### Selecting from crystals of space group R-3 by elastic constant C33

To find an elastic constant C33 of 222 GPa within 6 GPa among 10 crystals of space group R-3, candidates are calculated one at a time with rigid-ion Morse in LAMMPS. Previously calculated mean nearest-neighbour distances of the candidates are given in the table below.

```
candidate    mean nearest-neighbour distance (Å)
MgSnO3                                     2.021
Li8GeO6                                    1.949
Al2O3                                      1.769
ZnSnO3                                     2.013
Sc2O3                                      2.076
MgGeO3                                     1.879
ZnGeO3                                     1.873
ZnSiO3                                     1.752
BaSnO3                                     2.158
Sc4ZrTi2O12                                2.001
```

The choice uses the trend found earlier for crystals of space group R-3: a larger mean nearest-neighbour distance mostly comes with a lower elastic constant C33.

We start with ZnSnO3, whose elastic constant C33 comes out as 232 GPa. Since the result is too high, we turn to a larger mean nearest-neighbour distance and take MgSnO3 (2.021 Å). It gives 226 GPa. This is the crystal sought, and the search ends.